## The number of layers at which AuBr (P4_2/ncm) reaches the wanted effective electron mass

We looked for the number of layers that brings the effective electron mass of AuBr (P4_2/ncm) to 0.617 mₑ, with a tolerance of 0.010 mₑ, using PBE+D3(BJ) in VASP. The calculations could be done at 1, 2, 3 and 5 layers only.

The first run, at 1 layer, gives 1.613 mₑ. The value from the first run, at the extreme setting, was too high. With only one direction left to go, we moved on to 3 layers. This run gave 0.647 mₑ.

The last step went the right way but not far enough, so we went on to 5 layers. It gives 0.618 mₑ. That lies within the tolerance of the target, so no more runs are needed.

All of the runs described so far are summarised in the table below, in the order in which they were made.

| layers | electron mass (mₑ) |
|---|---|
| 1 | 1.613 |
| 3 | 0.647 |
| 5 | 0.618 |